# A target density among crystals of space group Fm-3m that contain zinc

This section searches 8 crystals of space group Fm-3m that contain zinc for a density of 5.936 g/cm³ within 0.100 g/cm³. Each candidate is calculated in turn with PBE in VASP. Each candidate comes with a known mean atomic mass, collected in the table below.

\begin{tabular}{lr}
\hline
candidate & mean atomic mass (u) \\
\hline
BaZn2H6 & 30.5 \\
ZnSb3 & 107.7 \\
ZnPb6F & 165.9 \\
ZnS3 & 40.4 \\
ZnSe3 & 75.6 \\
Zn2CdH6 & 27.7 \\
ZnBH6 & 10.3 \\
Zn & 65.4 \\
\hline
\end{tabular}

Earlier results for crystals of space group Fm-3m that contain zinc show that those with a higher mean atomic mass mostly have a higher density. This guides the choice of candidates.

For the first candidate, ZnS3, the calculation yields 4.202 g/cm³. To bring the result up, we take a crystal with a higher mean atomic mass, namely ZnSe3 at 75.6 u. Its result is 6.403 g/cm³. A linear estimate from the last two results places the target near a mean atomic mass of 68.1 u. The nearest remaining candidate is Zn (65.4 u), which yields 6.257 g/cm³. After three runs, the search ends without a match. The results so far and the rule that guides the search place the wanted crystal at a mean atomic mass between 40.4 u and 65.4 u, yet none of the untried candidates falls in this range. The closest result is that of Zn, at 6.257 g/cm³.